At which pressure does the mean nearest-neighbour distance of FeNiB (Ima2) reach 2.0980 Å, within 0.0020 Å? Calculations with PBEsol in GPAW answer this. Runs are possible at 0, 4, 8 and 16 GPa, and not at any setting in between.

At 0 GPa, the first run yields 2.1170 Å. Here the value is too high, and pressure usually brings the atoms closer together. This points to 8 GPa as the next setting, which yields 2.0973 Å. This meets the target of 2.0980 Å within the tolerance, and no further runs are needed. An interpolation between the runs places the exact value of 2.0980 Å at about 7.72 GPa.